We look for the share of Ni replaced by Cu at which the volume per atom of Ni (fcc) reaches 11.856 Å³ within 0.050 Å³, and answer this with CHGNet 0.3.0 calculations in the chgnet package. Only the settings 0, 25, 50, 75 and 100 % are open to calculation.

Our first run uses 0 % and returns 10.750 Å³.

A first result below the target at the outermost setting leaves only one direction open. The search therefore turns to 25 % and finds 10.998 Å³.

The result approaches the target but does not reach it. A run further on, at 75 %, gives 11.473 Å³.

The direction is right, but the step is too short. At 100 %, further along, the result is 11.829 Å³.

With this value inside the tolerance, no further run is needed.

For reference, the table below collects every run from the preceding paragraphs in chronological order.

| share replaced (%) | volume per atom (Å³) |
|---|---|
| 0 | 10.750 |
| 25 | 10.998 |
| 75 | 11.473 |
| 100 | 11.829 |